### Finding the share of K replaced by Rb that gives K3TaO8 (I-42m) a chosen mean nearest-neighbour distance

We want to know at which share of K replaced by Rb the mean nearest-neighbour distance of K3TaO8 (I-42m) comes to 1.879 Å, allowing a deviation of 0.002 Å. Calculations with PBEsol in CP2K give the answer. You may choose only among 0, 33.3, 66.7 and 100 %, since no other settings can be run.

At 66.7 %, the first run gives a value of 1.867 Å. That is too low. To find out which way to move, a second run at 100 % is needed. It gives 1.880 Å. That is close enough to 1.879 Å, and no further runs are needed.